The task is to find the strain along [001] under uniaxial stress at which SnSe (rock salt) has a uniaxial stress of -2.43 GPa, to within 0.20 GPa. Calculations with LDA, run in SIESTA 5.4.2, are used for this. Runs can be carried out at -1.5, -0.75, +0.75 and +1.5 %, and at no other setting.

The search starts at -0.75 %. The result there is -1.21 GPa.

So far the value is too high. It is known that more stretching needs more tensile stress. The search therefore moves to -1.5 %, with the result -2.54 GPa.

This agrees with the target of -2.43 GPa to within the tolerance, which ends the search after two runs.

Linear interpolation between the runs places the exact value -2.43 GPa at roughly -1.438 %.